# A search through crystals that contain magnesium for a wanted value of maximum zone-centre phonon frequency without LO shift

Problem: among 16 crystals that contain magnesium, find one with a maximum zone-centre phonon frequency without LO shift within 20 cm⁻¹ of 271 cm⁻¹. Method: MACE-MPA-0, in MACE, calculating one candidate after another. For each candidate, the mean atomic mass is known in advance. It is listed here.

```
candidate     structure  mean atomic mass (u)
Mg3Zn2GeO6         P3m1                  31.0
MgTa          CsCl type                 102.6
Mg3InB            Pm-3m                  39.7
MgTiPtO4           Imma                  47.3
MgB2             P6/mmm                  15.3
LiMgSn         P6_3/mmc                  50.0
MgSc2Si2O8        P-3c1                  23.0
Mg2Zn2HgO5          R3m                  46.0
Mg6CuO7            R-3m                  23.0
MgZnCu2O4            Pm                  35.1
MgS            wurtzite                  28.2
Mg2Cu2SiGeO8       Imm2                  28.9
Mg2TiSnO6            R3                  31.1
MgGeSeC             R3m                  47.0
MgCd3HgTe5         Imm2                 120.0
MgCd2SnO4          P4mm                  54.0
```

For crystals that contain magnesium, earlier results suggest that the maximum zone-centre phonon frequency without LO shift tends to be lower when the mean atomic mass is higher. We let this guide the search.

1. Starting with Mg2Zn2HgO5, we find a maximum zone-centre phonon frequency without LO shift of 586 cm⁻¹.
2. The result is above the target. The next candidate should have a higher mean atomic mass, so we take MgTa (102.6 u) and obtain 287 cm⁻¹.

This is the crystal we were looking for, so the search ends after two runs.